Matching a desired surface energy within films with (0001) faces

Among 9 films with (0001) faces, we look for one with a surface energy of 0.65 J/m² within 0.10 J/m². The surface energy is calculated for one candidate at a time with LDA in SIESTA.

The mean nearest-neighbour distance of each candidate is known from earlier calculations. The values are listed below.

```
candidate     crystal structure    film  mean nearest-neighbour distance (Å)
Si3N4(0001)              P6_3/m   7.3 Å                                 1.68
Mg(0001)                    hcp  10.3 Å                                 3.13
RhRu2(0001)           CdI2 type  13.2 Å                                 2.61
Na3Bi(0001)            P6_3/mmc  14.4 Å                                 3.09
Li5In4(0001)              P-3m1   8.8 Å                                 2.82
GeO2(0001)               P3_121   9.4 Å                                 1.75
Cd(0001)                    hcp  13.2 Å                                 2.95
Ni3S2(0001)                 R32   4.7 Å                                 2.16
Rh(0001)                    hcp  10.8 Å                                 2.62
```

For films with (0001) faces, earlier results link the mean nearest-neighbour distance to the surface energy. Those with a larger mean nearest-neighbour distance mostly have a lower surface energy. The search makes use of this trend. Starting with Rh(0001), the result is 2.64 J/m². Since the value is too high, Mg(0001) is taken next for its larger mean nearest-neighbour distance of 3.13 Å. The result is 0.69 J/m². This value is within the tolerance. The search ends with this crystal, after two runs.